Calculations with PBE in GPAW 26.7.0 are used to determine the strain along [001] under uniaxial stress at which SrTiO3 (cubic perovskite) has a band gap of 1.743 eV, to within 0.005 eV. It should be kept in mind that the calculations were restricted to 0, +1, +2 and +3 %.

A first calculation at 0 % gives a value of 1.845 eV. With the extreme setting already giving too high a value, the search can only proceed in one direction. The next run therefore uses +1 %, and the value it gives is 1.810 eV. Fitting a straight line to the last two results gives an estimate of about +2.9 %. The nearest available choice is +3 %, where the calculation returns 1.745 eV. With the result now inside the tolerance, the search ends. It required three runs in all.